A substitution energy of -0.82 eV, within 0.09 eV, is sought among 9 point defects in crystals that contain rhenium. For this purpose, the candidates are calculated individually with MACE at the MACE-MPA-0 level. The following table lists the change in volume per atom of the candidates as determined in earlier calculations.

| candidate | crystal structure | defect | change in volume (%) |
|---|---|---|---|
| Re4As6S3 | R3m | Nb-doped, cell of 26 atoms | 1.267 |
| FeReAs | P-62m | Sn-doped, cell of 27 atoms | 1.990 |
| Ru3Re | P6_3/mmc | Mo-doped, cell of 24 atoms | 0.367 |
| ReTeS | F-43m | V-doped, cell of 24 atoms | 0.209 |
| Re2PbO6 | R-3m | Al-doped, cell of 27 atoms | -2.834 |
| Re2C | P6_3/mmc | Fe-doped, cell of 24 atoms | -1.718 |
| Ti2ReB2 | P4/mbm | Pb-doped, cell of 30 atoms | 2.505 |
| TaRe2 | I4/mmm | Hf-doped, cell of 27 atoms | 1.163 |
| Re | hcp | Mo-doped, cell of 36 atoms | 0.161 |

The choice of the next candidate was guided by earlier results for point defects in crystals that contain rhenium, according to which the substitution energy mostly rises with the change in volume per atom. The first candidate is Sn-doped FeReAs, for which a substitution energy of 1.30 eV is obtained. This result is too high, so a crystal with a smaller change in volume per atom is taken next: V-doped ReTeS, with a change in volume per atom of 0.209 %. It gives -0.83 eV. As this value lies within the tolerance of the target, the search among the crystals was concluded with this candidate.